Which of 14 crystals that contain antimony has an effective electron mass of 0.403 mₑ, within 0.030 mₑ? The effective electron mass is calculated for one candidate at a time with PBEsol in VASP 6.6.1.

For each candidate, the band gap has already been calculated. These values are as follows.

<table>
<tr><th>candidate</th><th>band gap (eV)</th></tr>
<tr><td>Al2GaInSbAs3 (P1)</td><td>0.56</td></tr>
<tr><td>Ga5Sb2AsP2 (Cm)</td><td>0.33</td></tr>
<tr><td>Mg6SbAs2P (Fmm2)</td><td>0.90</td></tr>
<tr><td>Al8Sb3AsP4 (R3m)</td><td>0.49</td></tr>
<tr><td>Al5InSb5As (Pm)</td><td>0.67</td></tr>
<tr><td>LaSbO3 (R3m)</td><td>3.43</td></tr>
<tr><td>CaSb2O6 (P-31m)</td><td>2.81</td></tr>
<tr><td>KNa5Sb2O8 (P2)</td><td>2.23</td></tr>
<tr><td>CuAgSb2S4 (Pmn2_1)</td><td>0.85</td></tr>
<tr><td>Al4SbP3 (P-43m)</td><td>0.43</td></tr>
<tr><td>K6BiSbO8 (P2)</td><td>1.15</td></tr>
<tr><td>AlGa2SbP2 (Cm)</td><td>0.73</td></tr>
<tr><td>Al5SbAs2P2 (Imm2)</td><td>0.84</td></tr>
<tr><td>Co4SbAs3S4 (R3)</td><td>0.64</td></tr>
</table>

Previous calculations on crystals that contain antimony show that a larger effective electron mass is mostly found together with a larger band gap. The next candidate is chosen with this in mind.

1. The first result, for Al8Sb3AsP4, is 0.328 mₑ.
2. The value lies below the target. Moving to a larger band gap, the next choice is Al2GaInSbAs3 (band gap: 0.56 eV), with the result 0.056 mₑ.
3. The value for Al2GaInSbAs3 runs counter to the rule of thumb, moving away from the target. Band gap is therefore not the sole guide, and further candidates are considered. Since the value falls short of the target, the next candidate has a larger band gap. This is Mg6SbAs2P (0.90 eV), which yields 0.167 mₑ.
4. The result is too low, so a crystal with a larger band gap is taken next: KNa5Sb2O8, with a band gap of 2.23 eV. It gives 0.383 mₑ.

This candidate satisfies the target within the tolerance, which completes the search after four runs.